Can one of 13 crystals that contain tin reach a density of 7.609 g/cm³? A match within 0.100 g/cm³ counts. We test candidates one after another with LDA, run in CP2K 2026.2.

One property is known from the start: the mean atomic mass. The table lists it for every candidate.

```json
[
  {"candidate": "VSnSe2S2 (Pm)", "mean atomic mass (u)": 65.29},
  {"candidate": "AlCuSnO4 (Imma)", "mean atomic mass (u)": 39.03},
  {"candidate": "GeSn2Te2Se2 (C2/m)", "mean atomic mass (u)": 103.31},
  {"candidate": "GeSn2N4 (I-42d)", "mean atomic mass (u)": 52.30},
  {"candidate": "SnPb3Te4 (Pm-3m)", "mean atomic mass (u)": 156.34},
  {"candidate": "Sn3PbO4 (Amm2)", "mean atomic mass (u)": 78.42},
  {"candidate": "Zr2TiSnS8 (P2/m)", "mean atomic mass (u)": 50.46},
  {"candidate": "Si6GeSn (P3m1)", "mean atomic mass (u)": 44.98},
  {"candidate": "MoSnO5 (Amm2)", "mean atomic mass (u)": 42.09},
  {"candidate": "Si4GeSn2C5 (Cm)", "mean atomic mass (u)": 40.20},
  {"candidate": "Zr2Si2GeSnN8 (Pm)", "mean atomic mass (u)": 38.72},
  {"candidate": "ZnSnSb2 (I-42d)", "mean atomic mass (u)": 106.90},
  {"candidate": "ZrTiSn2 (Pmn2_1)", "mean atomic mass (u)": 94.13}
]
```

For crystals that contain tin, earlier results point one way. When the mean atomic mass is higher, the density is mostly higher too. That helps decide which candidate to try.

For GeSn2N4, the first candidate, the density is 6.675 g/cm³.

That is too low. So the next crystal should have a higher mean atomic mass. We pick Sn3PbO4, with 78.42 u. It gives 7.575 g/cm³.

This is the crystal the search was looking for.